# Finding the pressure that gives MoTeO6 (Pmm2) a set mean nearest-neighbour distance

At which pressure does MoTeO6 (Pmm2) reach a mean nearest-neighbour distance of 1.847 Å, within 0.002 Å? PET-OMat-S calculations in UPET 0.3.1 answer this. Runs are possible only at 0, 3, 6 and 12 GPa.

First, at 0 GPa, the result is 1.863 Å.

The current value is too high. As pressure usually brings the atoms closer together, 3 GPa is the setting to try next. It gives 1.855 Å.

A straight line through the last two runs reaches the target near 6.0 GPa. The nearest available setting, 6 GPa, gives 1.847 Å.

The result is close enough to 1.847 Å, so the search is complete after three runs.